Screening point defects in crystals that contain molybdenum for a target change in volume per atom

Among 16 point defects in crystals that contain molybdenum, the workflow seeks one with a change in volume per atom within 0.100 % of 0.917 %, calculating the change in volume per atom with r2SCAN+D3(BJ) in VASP for one candidate at a time.

Each candidate's distance to the site's neighbours, as obtained in earlier calculations, is given here.

```
candidate   crystal structure                      defect  mean distance to neighbours (Å)
W3MoSe4S4                  Pm   P-doped, cell of 24 atoms                           2.4037
TiMoTe2S2                P3m1  Cl-doped, cell of 24 atoms                           2.5448
W2Mo2TeS7                P3m1   N-doped, cell of 36 atoms                           2.0096
W3MoS8                   Pmm2                     12.5% P                           2.4083
TiMoS4                  P-6m2  As-doped, cell of 24 atoms                           2.5372
WMo3Se2S6                Pmm2  Br-doped, cell of 24 atoms                           2.6243
Mo4Te5Se3                  Pm                       10% P                           2.4184
W2Mo2Te3S5               P3m1  Sb-doped, cell of 36 atoms                           2.7801
Mo2Se3S                  P3m1   P-doped, cell of 24 atoms                           2.4064
MoTeSe                    R3m   P-doped, cell of 48 atoms                           2.4111
Mo4Se7S                   R3m  As-doped, cell of 24 atoms                           2.5183
W2Mo2Se3S5               P3m1                    16.7% Sb                           2.8551
NbMo3Se4S4                 Pm                    12.5% Sb                           2.8577
Mo4TeSe4S3                 Pm   P-doped, cell of 24 atoms                           2.4064
W3MoSe6S2                P3m1                      25% Br                           2.6937
WMoTe2Se2                P3m1   I-doped, cell of 36 atoms                           2.7621
```

Within point defects in crystals that contain molybdenum, candidates with a larger distance to the site's neighbours have mostly shown a larger change in volume per atom in earlier results, which directs the selection.

The search starts with I-doped WMoTe2Se2, whose change in volume per atom comes out as −0.001 %. This is too low, so the next candidate has a larger distance to the site's neighbours: NbMo3Se4S4 with 12.5% Sb, with 2.8577 Å. It gives 1.427 %. From a straight line through the last two runs, the target lies near a distance to the site's neighbours of 2.8236 Å. W2Mo2Se3S5 with 16.7% Sb (2.8551 Å) is nearest among the rest and gives 0.920 %. The crystal therefore meets the target 0.917 %, which completes the search.